# A prescribed work function for NbP2 (C2/m) and the thickness of a film with (100) faces required to reach it

For NbP2 (C2/m), the thickness of a film with (100) faces is sought at which the work function amounts to 3.718 eV, with a tolerance of 0.010 eV. Calculations with PBEsol in VASP 6.6.1 serve to find it. The settings open to calculation are restricted to 3.9, 7.7, 11.6 and 15.4 Å.

At 3.9 Å, the first run yields 4.025 eV. A value that is too high was obtained in the first run, which used the end point of the range of settings. The remaining settings all lie on one side of it, and 7.7 Å is taken next. It gives 3.830 eV. Although the value moved towards the target, it did not reach it. The setting is therefore taken further, to 11.6 Å, which gives 3.736 eV. The last step went in the right direction but not far enough, so the next run is made at 15.4 Å. It gives 3.712 eV. Since this falls within the tolerance, the search is complete, four runs having been made.